This brief searches 9 crystals of space group R-3m that contain carbon for one whose volume per atom is 9.67 Å³, to within 0.10 Å³. Each candidate is calculated in turn with PBE, using the unnamed plane-wave code. The known values of the mean atomic mass for all candidates are as follows.

| candidate | mean atomic mass (u) |
|---|---|
| SiC2 | 17.4 |
| AlC2 | 17.0 |
| CaC6 | 16.0 |
| H3C2 | 5.4 |
| Be2C3 | 10.8 |
| Mo2C3 | 45.6 |
| Zr3Ti2C5 | 42.9 |
| Be2Ga2C3 | 27.6 |
| HfC | 95.3 |

The choice here is guided by earlier results for crystals of space group R-3m that contain carbon: a higher mean atomic mass mostly comes with a larger volume per atom. First in line is CaC6, with a calculated value of 10.52 Å³. Too high. A lower mean atomic mass should help, so H3C2 (5.4 u) comes next and yields 6.47 Å³. A linear estimate from the last two results places the target near a mean atomic mass of 13.8 u. The closest remaining candidate is Be2C3 (10.8 u), which yields 9.72 Å³. This crystal meets the target within the tolerance, which ends the search after three runs.